For Si2Ge (P3m1), the question is what biaxial strain in the (11-20) plane gives a minimum direct gap of 1.757 eV, within 0.010 eV. Runs at different settings were calculated in VASP 6.6.1 with mBJ. For the relaxation of the crystal structures, PBEsol was used, a different method from the one behind these values. Calculations can only be carried out at the following settings: -2.4, -1.6, -0.8 and 0 %.

The search starts at -2.4 %, where the result is 1.694 eV. Since the first result was too low and it came from the setting at the very end of the range, the search had to move in the only direction left. This led to -1.6 %, which gave 1.761 eV. This value is within the tolerance, so -1.6 % is the answer, with 1.761 eV. In total, two runs were needed. If the runs are interpolated, the setting for exactly 1.757 eV comes out as about -1.648 %.